We looked for a crystal among 10 crystals that contain titanium whose minimum direct gap is 2.05 eV, within 0.04 eV, calculating one candidate at a time using PBE+U in SIESTA. Structures were relaxed with LDA first, and the properties were then calculated on those fixed structures with a different method.

For each candidate the mean atomic mass is already known. It is listed here.

| candidate | mean atomic mass (u) |
|---|---|
| Li2TiMoO6 (R-3) | 25.37 |
| ZrTiMn2O6 (R3) | 34.50 |
| LiLaTi2O6 (Pmm2) | 33.76 |
| HfTi3O8 (P2/m) | 37.51 |
| TiSiO4 (Cmmm) | 23.32 |
| Ca2LiLaTi4O12 (I4/mmm) | 30.47 |
| La2Ti3Ag2O10 (I4/mmm) | 46.89 |
| TiMn2SnO6 (R3) | 37.24 |
| HfTiMn2O6 (R3) | 43.22 |
| Ba2ZrTiO6 (Amm2) | 50.97 |

The choice is guided by earlier results for crystals that contain titanium. In these, crystals with a higher mean atomic mass mostly also have a larger minimum direct gap.

1. The first candidate is ZrTiMn2O6, whose minimum direct gap comes out at 1.92 eV.
2. Too low, so we looked for a higher mean atomic mass. The choice is TiMn2SnO6, whose mean atomic mass is 37.24 u, and the result is 1.56 eV.
3. The result for TiMn2SnO6 moved away from the target, against the rule of thumb, so the mean atomic mass is not all that matters. The search continues. Since the value is too low, the next candidate should have a higher mean atomic mass. That is La2Ti3Ag2O10, at 46.89 u, and it yields 2.44 eV.
4. Drawing a straight line through the two most recent results gives a mean atomic mass of roughly 42.61 u. Among those left, HfTiMn2O6 (43.22 u) is nearest, and its result is 2.03 eV.

The search is finished: this is the crystal that was sought, found after four runs.